## The biaxial strain in the (001) plane that gives Zn2CdS3 (I-4m2) a chosen volume per atom

The target is a volume per atom of 21.086 Å³ for Zn2CdS3 (I-4m2), within 0.020 Å³. The setting to vary is biaxial strain in the (001) plane. Each run uses PET-OMAD-S in UPET. The settings at which a calculation may be performed are restricted to 0, +0.75, +1.5 and +2.25 %.

The search begins at 0 %. There the value is 20.934 Å³.

So far the result was too low. It is known that stretching a crystal usually gives it more volume. That pointed to +1.5 % as the next setting. The run gave 21.156 Å³.

A linear estimate from the last two runs points to about +1.03 %. The run at +0.75 % is the nearest possible. Its value is 21.048 Å³.

Between +0.75 % and +1.5 % there is no other setting. The target, 21.086 Å³, falls between their results. Neither is close enough. The best result is 21.048 Å³, from +0.75 %. Interpolating linearly gives an estimate of about +1.01 %.

The table shows each run in turn. The first row is the first run made.

| strain (%) | volume per atom (Å³) |
|---|---|
| 0 | 20.934 |
| 1.5 | 21.156 |
| 0.75 | 21.048 |